## Identification of a crystal with a target formation energy among crystals of space group P-43m

Which of the 8 crystals of space group P-43m has a formation energy of -1.44 eV/atom? A result within 0.05 eV/atom is accepted, and the formation energy is obtained for each candidate separately from SevenNet-l3i5+D3(BJ) calculations in SevenNet 0.13.0.

For each candidate, the mean nearest-neighbour distance has been calculated previously. These values are collected in the table.

| candidate | mean nearest-neighbour distance (Å) |
|---|---|
| Mg3CdO4 | 2.0176 |
| MgCd3O4 | 2.0762 |
| ZnPb3Te4 | 2.8317 |
| Ga3InN4 | 1.9948 |
| Zn3PbTe4 | 2.7159 |
| GaIn3N4 | 2.0527 |
| Cd3HgTe4 | 2.8272 |
| CdHg3Te4 | 2.8276 |

Among crystals of space group P-43m, a larger mean nearest-neighbour distance has mostly been found to go with a higher formation energy. The choice of candidates is guided accordingly. The first candidate chosen is Zn3PbTe4. Its formation energy is calculated as -0.28 eV/atom. This is too high, so a crystal with a smaller mean nearest-neighbour distance is taken next: MgCd3O4, whose mean nearest-neighbour distance is 2.0762 Å. It gives -1.42 eV/atom. Since the target of -1.44 eV/atom is met within the tolerance, this crystal is taken as the answer.